### Finding the pressure that gives SnC (P6_3mc) a set lattice parameter a

Find, with r2SCAN in the unnamed plane-wave code, the pressure that gives SnC (P6_3mc) a lattice parameter a of 3.4598 Å within 0.0060 Å. Runs are possible only at 0, 4, 8, 12 and 16 GPa.

Start at 0 GPa, which gives 3.5667 Å. The value is too high. Since pressure usually shortens the lattice parameters, the next setting is 8 GPa, which gives 3.5058 Å.

Still short of the target, so the next run goes further, to 12 GPa, and gives 3.4800 Å. A straight line through the last two runs reaches the target near 15.1 GPa. The nearest available setting, 16 GPa, gives 3.4566 Å. The result is close enough to 3.4598 Å, so the search is complete after four runs.